Task: find, among 14 films with (110) faces, a crystal whose maximum atomic spin moment is 3.2 μB (tolerance 0.1 μB). Method: PBEsol, program: VASP, one candidate per run. The geometries come from an earlier relaxation with PBE.

For each candidate, the density of states near the Fermi level is already available from previous calculations:

| candidate | crystal structure | film | DOS within 0.2 eV of the Fermi level (states/eV per atom) |
|---|---|---|---|
| BeFeNi2(110) | P4/mmm | 7.2 Å | 0.78 |
| FeCoNi2Si4(110) | – | 9 Å, Fe at the surface | 0.73 |
| FeRh(110) | CsCl type | 12.8 Å | 0.92 |
| Ti2AlHg(110) | – | 8 Å, Hg at the surface | 1.19 |
| FeRu(110) | CsCl type | 10.5 Å | 1.46 |
| CoNiPt2(110) | Pmmm | 8.7 Å | 1.27 |
| Fe3Si(110) | Fm-3m | 5.9 Å | 0.98 |
| MnNiSb(110) | half-Heusler | 10.4 Å | 0.37 |
| Mn2ZnAl(110) | P4/mmm | 7.7 Å | 0.89 |
| Al2Fe3Ru3(110) | – | 8 Å, Ru at the surface | 1.07 |
| RuMo(110) | CsCl type | 6.6 Å | 1.57 |
| Fe3Ru2(110) | – | 10 Å, Ru at the surface | 1.21 |
| Fe3Ni2(110) | I4/mmm | 7.1 Å | 1.07 |
| BeCo(110) | CsCl type | 11.0 Å | 1.05 |

For films with (110) faces, earlier results indicate that the maximum atomic spin moment is mostly smaller where the density of states near the Fermi level is higher. The choice of candidates follows this trend.

For Fe3Si(110), the first candidate, the calculated maximum atomic spin moment is 2.6 μB. Too low. Next is a crystal with a lower density of states near the Fermi level, namely Mn2ZnAl(110) (0.89 states/eV per atom), which gives 3.2 μB. The result is within the tolerance, so this is the crystal that was looked for.